Among 10 films that contain zinc, the aim is to find one with an ionisation energy of 6.28 eV, within 0.06 eV, calculating one candidate at a time with WC in SIESTA 5.4.2. Before these calculations, all structures were relaxed with PBEsol. From earlier calculations, the band gap is available for every candidate. These values appear in the table that follows.

| candidate | crystal structure | film | band gap (eV) |
|---|---|---|---|
| ZnCdHgTe3(010) | Imm2 | 9.0 Å | 1.39 |
| ZnCd2Te2Se(11-20) | P3m1 | 6.6 Å | 1.71 |
| ZnHg3Te2Se2(010) | Cm | 10.9 Å | 0.87 |
| Mg2Zn3S5(11-20) | R3m | 5.8 Å | 3.10 |
| ZnCd3Se3S(010) | Cm | 10.4 Å | 1.72 |
| TiZnO3(0001) | R-3 | 9.2 Å | 3.21 |
| ZnO(100) | P4_2/mnm | 8.3 Å | 1.39 |
| ZnSiO3(001) | C2/m | 16.6 Å | 2.88 |
| ZnSb(010) | Pbca | 11.5 Å | 0.41 |
| ZnCd2SeS2(100) | Imm2 | 6.1 Å | 2.06 |

Within films that contain zinc, earlier results show that the ionisation energy is mostly higher where the band gap is larger. This tendency guides the selection.

1. The first candidate is ZnCd3Se3S(010), with an ionisation energy of 5.87 eV.
2. With the value too low, ZnCd2SeS2(100) follows, having a larger band gap of 2.06 eV. It gives 5.89 eV.
3. Since the value is too low, a crystal with a larger band gap is chosen next. This is ZnSiO3(001), with 2.88 eV, and it gives 7.71 eV.

After three runs, the search ends without a match. Going by the results so far and the rule that guided the search, the wanted crystal should have a band gap between 2.06 eV and 2.88 eV, yet none of the untried candidates falls in that range. The closest result was that of ZnCd2SeS2(100), with 5.89 eV.